### Search among crystals that contain gallium for a target formation energy

Starting from 14 crystals that contain gallium, candidates were calculated one by one with r2SCAN+D3(BJ) in the unnamed plane-wave code to find one with a formation energy of -1.932 eV/atom, within 0.070 eV/atom. For each candidate, the volume per atom from earlier calculations is given here.

\begin{tabular}{lrr}
\hline
candidate & structure & volume per atom (Å³) \\
\hline
AlGa2Ag3O6 & C2/m & 11.51 \\
Ga2PN & Amm2 & 18.01 \\
Ca6GaN5 & P6\_3/mcm & 17.03 \\
AlGa2SbAs2 & P3m1 & 24.58 \\
Ga3Sb2P & Imm2 & 25.28 \\
Al4GaN5 & R-3m & 8.37 \\
GaIn3S4 & Pm & 25.08 \\
AlGa2In3As6 & C2 & 25.15 \\
AlGa2As2P & P3m1 & 21.68 \\
Ga3In3Te4Se2 & Cm & 31.91 \\
Ga2SeS4 & C2/m & 22.09 \\
GaAuF4 & Cmmm & 14.60 \\
Ti3GaN2 & P6\_3/mmc & 11.57 \\
LuGaO3 & Imm2 & 11.07 \\
\hline
\end{tabular}

Earlier results for crystals that contain gallium showed that those with a larger volume per atom mostly had a higher formation energy. This guided the choice of candidates.

The search started from GaIn3S4, which gave -0.763 eV/atom. The result was above the target, and the next candidate was chosen with a smaller volume per atom. This was GaAuF4 (14.60 Å³), which gave -1.956 eV/atom. The value was within the tolerance, so this crystal was taken as the result of the search.